Target: a lattice parameter c of 5.2871 Å for YTaO4 (P2/c), within 0.0030 Å. The pressure is varied in SevenNet-l3i5 runs with SevenNet 0.13.0. Calculations can be done at 0, 2.5, 5 and 7.5 GPa and at no other settings.

The first run, at 0 GPa, gives 5.3465 Å. The current result is too high. This points to 5 GPa, because pressure usually shortens the lattice parameters, and the run at 5 GPa gives 5.3082 Å.

A straight line through the last two runs reaches the target at about 7.8 GPa. The nearest available setting, 7.5 GPa, gives 5.2863 Å. With this result inside the tolerance, the search is complete.